### Which of the crystals with the bcc structure has the elastic constant C44 we need

The question for this entry: which of 8 crystals with the bcc structure has an elastic constant C44 of 149 GPa, within 1 GPa? We calculate the elastic constant C44 with PBEsol in Quantum ESPRESSO, one candidate at a time.

Before starting, it helps to have the mean nearest-neighbour distance of each candidate at hand. These values come from earlier calculations:

| candidate | mean nearest-neighbour distance (Å) |
|---|---|
| Tl | 3.3255 |
| Ba | 4.2271 |
| Li | 2.9729 |
| Cs | 5.2042 |
| Sc | 3.1391 |
| Mg | 3.0777 |
| Mn | 2.3884 |
| Ca | 3.7427 |

Earlier results tell us that for crystals with the bcc structure, the elastic constant C44 is mostly lower when the mean nearest-neighbour distance is larger. That guides the choice here.

We begin with Cs and obtain 1 GPa. Below target, so we go to Mn, whose mean nearest-neighbour distance is smaller at 2.3884 Å. Result: 149 GPa. This is within the tolerance, so the search ends with this crystal after two runs.